# Adjusting biaxial strain in the (0001) plane to reach a target mean nearest-neighbour distance in Hf2Ti3C2N3 (R3m)

Calculations at the r2SCAN level in VASP are used here to find at which biaxial strain in the (0001) plane the mean nearest-neighbour distance of Hf2Ti3C2N3 (R3m) equals 2.1978 Å, within 0.0030 Å. At present, the calculations can be carried out at -2.4, -1.2, 0, +1.2 and +2.4 % only.

The search begins at 0 %, which gives 2.1823 Å. The value so far is too low. Because stretching a crystal usually moves its atoms apart, the next run uses +2.4 %, which gives 2.2106 Å. Next, +1.2 % is chosen as the setting nearest to +1.3 %, where a straight line through the last two runs meets the target. It gives 2.1965 Å. Being within the tolerance, this result concludes the search.